We search 9 crystals that contain nitrogen for a density of 12.664 g/cm³ within 0.300 g/cm³, running CHGNet 0.3.0 in the chgnet package for one candidate after another. The mean atomic mass is available for each candidate beforehand:

| candidate | mean atomic mass (u) |
|---|---|
| ZrHf5N6 (P-62m) | 89.0 |
| AlB5N6 (R3) | 13.8 |
| LaTiNO2 (I2_12_12_1) | 46.6 |
| AlGa2N3 (Immm) | 34.7 |
| TaNbN2 (C2/m) | 75.5 |
| AlN (zinc blende) | 20.5 |
| Li4HN (I4_1/a) | 7.1 |
| ZrTi4N5 (I4/m) | 35.3 |
| ZrN (rock salt) | 52.6 |

The choice of candidate follows a trend seen in earlier results for crystals that contain nitrogen: a higher mean atomic mass mostly comes with a higher density. For AlN, the first candidate, the calculated density is 3.198 g/cm³. That is too low, so a crystal with a higher mean atomic mass comes next: ZrHf5N6, with a mean atomic mass of 89.0 u. It gives 12.566 g/cm³. With this result, the sought crystal is found and the search is complete.